This entry searches 9 crystals of space group Pm-3m that contain oxygen for one with a minimum direct gap of 2.66 eV, allowing 0.10 eV. I calculate candidates in turn with HSE06@PBE, using GPAW 26.7.0. The structures used here come from earlier relaxations with r2SCAN.

The following table gives the known mean atomic mass for every candidate.

| candidate | mean atomic mass (u) |
|---|---|
| Na3ClO | 24.08 |
| Rb3BrO | 70.46 |
| K3AuO | 66.05 |
| Hf3SnO8 | 65.18 |
| K3BrO | 42.64 |
| ZrHf3O8 | 62.89 |
| K3IO | 52.04 |
| Li3BrO | 23.34 |
| Ca3ZnO4 | 31.20 |

Earlier results for crystals of space group Pm-3m that contain oxygen show that those with a higher mean atomic mass mostly have a smaller minimum direct gap. This guides the choice of the next candidate. The first candidate is K3BrO, and its minimum direct gap comes out as 2.42 eV. That is too low, so the next candidate should have a lower mean atomic mass: Ca3ZnO4, with 31.20 u. It gives 2.72 eV. That matches the target of 2.66 eV, and the search stops after two runs.